## Locating the pressure at which Zr3HfO8 (P4/mmm) reaches a target lattice parameter c

We want to find the pressure at which Zr3HfO8 (P4/mmm) has a lattice parameter c of 10.1054 Å, give or take 0.0040 Å. The runs use r2SCAN+SOC in the unnamed plane-wave code. Only the settings 0, 1.5, 3, 4.5 and 6 GPa can be computed, and the search is restricted to these values.

A first run at 0 GPa yields 10.1627 Å. The result so far is too high, and pressure usually shortens the lattice parameters. On that basis the search continues with 1.5 GPa, which returns 10.1435 Å. A linear estimate from the last two runs puts the target near 4.5 GPa. We run at 4.5 GPa, the closest setting available, and get 10.1063 Å. The run at 4.5 GPa, with 10.1063 Å, is within tolerance, so 4.5 GPa is the answer. In total we needed three runs.